At what biaxial strain in the (001) plane does the strain normal to the plane of Hf4Al6AgAu (C2/m) come to 0.6 %, within 0.1 %? To answer this, we ran calculations with PBEsol in VASP 6.6.1 at a sequence of settings. Only the settings -2, -1, +1 and +2 % were available for runs, and no values between them have been computed.

We began at +2 % and obtained -1.2 %.

The value obtained so far was too low, and since a crystal that is stretched in a plane usually gets thinner across it, the search moved to -1 %, which gave 0.6 %.

That is close enough to the target of 0.6 %, and no further runs were needed.